**Finding the pressure that gives Al2BN3 (P6_3mc) a chosen minimum direct gap**

Our task is to find the pressure at which Al2BN3 (P6_3mc) has a minimum direct gap of 7.09 eV, within 0.03 eV. Calculations with GLLB-SC, run in GPAW, will answer it. The crystal structures used here had been relaxed beforehand with r2SCAN. The choice is restricted to 0, 4, 8 and 12 GPa, since these are the only settings at which a run can be made.

Our first calculation is made at 0 GPa. It gives 6.70 eV. Starting at an end of the range gave a value that was too low. That leaves a single direction to search in, and the next choice is 4 GPa. It yields 6.90 eV. A linear estimate from the last two runs puts the target near 7.8 GPa. The nearest setting we can use is 8 GPa, and it gives 7.08 eV. This result lies within the tolerance, which completes the search.

The following table summarizes each run described so far, keeping the order in which they were made.

```
pressure (GPa)  minimum direct gap (eV)
0                                  6.70
4                                  6.90
8                                  7.08
```